Which of 9 sheets that contain selenium has an electron affinity of 4.30 eV, within 0.03 eV, was determined by calculating the electron affinity of the candidates one by one with PBEsol+D3(BJ) in SIESTA. Prior to these calculations, all structures were relaxed at the PBE+D3(BJ) level. Values of the band gap are available from earlier calculations for all candidates and are collected in the following table.

| candidate | form | band gap (eV) |
|---|---|---|
| GaInSe2 | 4 layers | 0.711 |
| SnSeS | 2 layers | 0.841 |
| InCuP2Se6 | single layer | 0.589 |
| BiSbTeSe2 | 3 layers | 0.485 |
| BiSbTe2Se | single layer | 0.883 |
| GaSe | 3 layers | 1.239 |
| BiSb3Te4Se2 | 2 layers | 0.424 |
| Sb2Te2Se | single layer | 0.705 |
| InSe | single layer | 1.714 |

Earlier results for sheets that contain selenium show that those with a larger band gap mostly have a smaller electron affinity. This trend was used to guide the choice of candidates.

Initially, BiSbTeSe2 was calculated, and its electron affinity was found to be 4.90 eV. Since the value exceeded the target, GaSe, with a larger band gap of 1.239 eV, was calculated next, yielding 4.07 eV. Fitting a straight line to the last two results pointed to a band gap of about 1.030 eV. Next was BiSbTe2Se, with 0.883 eV, the nearest available. Result: 4.47 eV. The search did not yield the wanted crystal. According to the rule followed and the results collected, its band gap should lie between 0.883 eV and 1.239 eV. No candidate that remains untried has a band gap in this interval. The closest result was obtained for BiSbTe2Se, for which 4.47 eV was computed.